We look for the strain along [001] under uniaxial stress that brings the volume per atom of Mg3BN3 (P4/mmm) to 10.64 Å³, to within 0.01 Å³, with PBEsol calculations run in VASP 6.6.1. The available settings are 0, +0.5, +1 and +1.5 %, and no others.

A first calculation at +1 % yields 10.72 Å³. So far the result is too high, and stretching a crystal usually gives it more volume. The search therefore moves to 0 % and obtains 10.64 Å³. The result is close enough to 10.64 Å³, and the search ends here.